The question is which of 11 crystals that contain phosphorus has a density of 10.9 g/cm³, within 0.1 g/cm³. I calculate the density for one candidate at a time with RPBE in VASP 6.6.1. The table lists the known mean atomic mass of each candidate.

| candidate | structure | mean atomic mass (u) |
|---|---|---|
| GaP | wurtzite | 50.3 |
| Ca3AsP | Pm-3m | 45.2 |
| SrMn2P2 | P-3m1 | 51.9 |
| GaP | R-3m | 50.3 |
| TaP | I4_1md | 106.0 |
| GaP | zinc blende | 50.3 |
| InP | wurtzite | 72.9 |
| NiP | zinc blende | 44.8 |
| BPO4 | I-4 | 17.6 |
| InP | zinc blende | 72.9 |
| InP | rock salt | 72.9 |

For crystals that contain phosphorus, earlier results show the mean atomic mass and the density mostly rising together: a higher mean atomic mass, a higher density. I choose the candidates with this in mind. My first calculation is for GaP (wurtzite). It gives 3.9 g/cm³. With the result below the target, I go to a higher mean atomic mass and calculate InP (wurtzite) (72.9 u). It gives 4.4 g/cm³. Too low. The next candidate has a higher mean atomic mass: TaP (106.0 u). The result is 10.9 g/cm³. This is the crystal sought. The search is complete.